The volume per atom of ScAl2GaN4 (P-42m) should reach 11.87 Å³ within 0.07 Å³. The pressure is varied to find the point. Method: PBE, program: GPAW 26.7.0. The available settings are 0, 5, 10 and 15 GPa. No others can be run.

Starting point: 5 GPa. Result: 11.69 Å³. Pressure lowers the volume per atom. The value so far is too low. So 0 GPa is tried next. It gives 12.02 Å³. Result: no available setting fits. The target of 11.87 Å³ falls between 0 GPa and 5 GPa. Neither result is within the tolerance. Best result: 0 GPa, with 12.02 Å³. A straight line between the two would hit the target near 2.3 GPa.